At what biaxial strain in the (001) plane does the mean nearest-neighbour distance of Si3Ge3N8 (Pm) reach 1.778 Å, within 0.001 Å? We answer this with PBEsol calculations in VASP 6.6.1. Only -1.5, -0.75, 0, +0.75 and +1.5 % can be used as settings for the runs.

We started at 0 %, which gives 1.770 Å.

So far the result is too low, and stretching a crystal usually moves its atoms apart. That points to +0.75 %, which gives 1.774 Å.

Drawing a straight line through the last two results suggests about +1.50 %. The nearest setting we can use is +1.5 %, giving 1.778 Å.

That is within the tolerance of the target, so the search stops here.